The search concerned GaInN2 (P3m1): at which strain along [0001] under uniaxial stress would its band gap be 0.359 eV, within 0.006 eV? It was carried out with revPBE in FLEUR MaX-R8.1. All structures used here had first been relaxed with PBEsol. Calculations could be performed at -1, -0.5, 0, +0.5 and +1 %, and at these settings alone.

A first run was made at -1 %. It gave 0.390 eV. The first run used the extreme setting at one end of the available range, and its value was already too high. Only settings on one side of it could therefore bring the value down, and the next run used 0 %, which gave 0.330 eV. The last two runs, joined by a straight line, pointed to about -0.48 %. The next run was therefore made at -0.5 %, the nearest setting available, and gave 0.359 eV. The result was therefore close enough to the target of 0.359 eV, and no further runs were made.